### Tuning the electron affinity of BeSiAs2 (I-42d) through the thickness of a film with (110) faces

At which thickness of a film with (110) faces does the electron affinity of BeSiAs2 (I-42d) reach 4.741 eV, within 0.003 eV? We answer this with a series of r2SCAN calculations in VASP. Runs were possible at 3.8, 7.5, 11.3 and 15.1 Å and at no other settings, which limits the question to these points.

We begin at 3.8 Å, which yields 4.335 eV. With the first run at a limit of the range and its value too low, the search could move in one direction only. It turned next to 11.3 Å, and the result was 4.749 eV. The target lies between the results at 3.8 Å and 11.3 Å, so the next run is at 7.5 Å, between the two. It gives 4.742 eV. This meets the target of 4.741 eV within the tolerance, and the search stops.